**Finding a crystal with a given mean nearest-neighbour distance among crystals that contain carbon**

This search looks through 12 crystals that contain carbon for a mean nearest-neighbour distance of 2.216 Å, within 0.020 Å. I ran PET-MAD-S 1.6 calculations in UPET 0.3.1 for one candidate after another.

The candidates and their known mean atomic mass are as follows.

```
candidate,structure,mean atomic mass (u)
NbSi2Ge2C,P3m1,51.06
Ge5Sn4C,R3m,85.00
Sc2Zn2P2C,P-6m2,42.09
SiC2N4,I-42d,15.45
Si2GeSn2C3,Cm,50.28
LaRh2B2C,I4/mmm,63.06
Ta4WC5,R-3m,96.77
CaGeCS,Pmm2,39.19
HfWCN,Pmn2_1,97.09
SrCu4TeC,R3m,68.77
Si3Ge4SnPbC,Cm,71.27
Zr4As4C,I4/mmm,75.18
```

Among crystals that contain carbon, earlier results indicate that a higher mean atomic mass usually comes with a larger mean nearest-neighbour distance. This tells me which candidate to try.

I started with LaRh2B2C and obtained 1.946 Å. To bring the value up, I picked Ta4WC5, with a higher mean atomic mass (96.77 u), and got 2.213 Å. This crystal is the one I was looking for.